## Choice of biaxial strain in the (0001) plane for a target maximum zone-centre phonon frequency without LO shift in MgZrGe2O5 (P3m1)

For MgZrGe2O5 (P3m1), the maximum zone-centre phonon frequency without LO shift is to be brought to 732.0 cm⁻¹, within 5.0 cm⁻¹, by choice of biaxial strain in the (0001) plane. Each run is a calculation with r2SCAN+rVV10 in the unnamed plane-wave code. Admissible settings: -0.75, 0, +0.75 and +1.5 %. No intermediate values can be computed.

At 0 %, the first run yields 745.6 cm⁻¹. Since the value exceeds the target and one run gives no direction, the next run is at −0.75 %. The result is 771.8 cm⁻¹. Wrong direction. The next run, at +0.75 % on the other side, gives 720.2 cm⁻¹. The search ends without a match. The neighbouring settings 0 % and +0.75 % give results on either side of 732.0 cm⁻¹, and both lie outside the tolerance. The nearer of the two is +0.75 % (720.2 cm⁻¹). Linear interpolation places the target at about +0.40 %.